At which pressure does the lattice parameter c of Ir2Si (P6_3/mmc) come to 5.36 Å, to within 0.01 Å? This is answered here by PBEsol calculations using VASP. Only the settings 0, 5, 10 and 20 GPa can be used for runs.

The search is begun at 20 GPa, where 5.30 Å is found.

Because pressure usually shortens the lattice parameters, a value that is too low indicates on which side the search should continue. Accordingly, 5 GPa is tried next, and 5.40 Å is obtained.

The last two runs, joined by a straight line, put the target at roughly 11.0 GPa. The run is made at 10 GPa, the nearest available setting, and gives 5.36 Å.

The tolerance is met, and no further runs are needed. In all, three runs were made.